Among 13 indium-doped crystals that contain palladium, one with a change in volume per atom of 0.9 %, within 0.1 %, is wanted. Calculations with r2SCAN in the unnamed code treat one candidate at a time. The following table gives the distance to the site's neighbours of the candidates. The values come from earlier calculations.

```
candidate   crystal structure                      defect  mean distance to neighbours (Å)
LaScPd6                P4/mmm  In-doped, cell of 32 atoms                             2.88
Pd5SnP                 P4/mmm  In-doped, cell of 28 atoms                             2.85
NiPdSi2                Pmn2_1  In-doped, cell of 32 atoms                             2.66
LaYZn5Pd5                P3m1  In-doped, cell of 36 atoms                             2.77
CaPd5Se                P4/mmm  In-doped, cell of 28 atoms                             2.85
PdSe2                    Pa-3  In-doped, cell of 24 atoms                             2.80
ZrPdSn           half-Heusler  In-doped, cell of 24 atoms                             2.77
BaLa2PdO5              P4/mbm  In-doped, cell of 36 atoms                             2.05
PdS                    P4_2/m  In-doped, cell of 32 atoms                             2.58
MgPd2Pt5               I4/mmm  In-doped, cell of 32 atoms                             2.82
BaPdSiGe2                I4mm  In-doped, cell of 25 atoms                             2.74
PdPtGe                     Pm  In-doped, cell of 27 atoms                             2.75
CuPdSi2Ge2                R3m  In-doped, cell of 24 atoms                             2.82
```

Among indium-doped crystals that contain palladium, a larger distance to the site's neighbours has in earlier results mostly gone together with a smaller change in volume per atom. The search draws on this tendency.

For In-doped PdS, the first candidate, the calculation yields 2.3 %.

Since the value is too high, the next candidate should have a larger distance to the site's neighbours. For In-doped Pd5SnP (2.85 Å), the result is -0.2 %.

A straight line through the last two results puts the target at a distance to the site's neighbours of about 2.73 Å. Among the remaining candidates, In-doped BaPdSiGe2 comes nearest with 2.74 Å, and it gives 1.7 %.

The straight line through the previous two results points to a distance to the site's neighbours of about 2.79 Å. The nearest candidate left is In-doped PdSe2, whose distance to the site's neighbours is 2.80 Å. The result is 3.2 %.

The result for In-doped PdSe2 moved away from the target, against the rule of thumb. The distance to the site's neighbours is evidently not all that counts. The search continues. The next candidate, In-doped MgPd2Pt5, has a larger distance to the site's neighbours of 2.82 Å, since the last result was too high. It gives 0.9 %.

With this result the target is met within the tolerance. This crystal is the answer, and the search took five runs.